Searching among crystals that contain titanium for a given density

Using PET-OMAD-S in UPET 0.3.1, we calculate the density of one candidate after another from 10 crystals that contain titanium until one comes within 0.3 g/cm³ of 8.4 g/cm³.

The candidates, with their known mean atomic mass, are listed in the following table.

```
candidate   structure  mean atomic mass (u)
ZrTi2B6          R-3m                  28.0
Ca2TiGeAs4        I-4                  62.5
TiMo3            Cmmm                  83.9
Ti2CuAg        P4/mmm                  66.8
TiWN           P4/nmm                  81.9
Hf4TiN5          C2/m                  83.2
TiMo3CN3         P3m1                  48.7
Ti3MoSi8         P2/m                  38.7
ZrTi2WN2         Amm2                  66.5
HfTiC2           R-3m                  62.6
```

Among crystals that contain titanium, a higher mean atomic mass has mostly gone together with a higher density in earlier results, and this is used to choose among the candidates.

The search begins with ZrTi2B6, for which the calculation gives 5.1 g/cm³. That is too low, so the next candidate is a crystal with a higher mean atomic mass: TiMo3CN3, whose mean atomic mass is 48.7 u. It gives 8.2 g/cm³. This crystal meets the requirement, and the search is complete.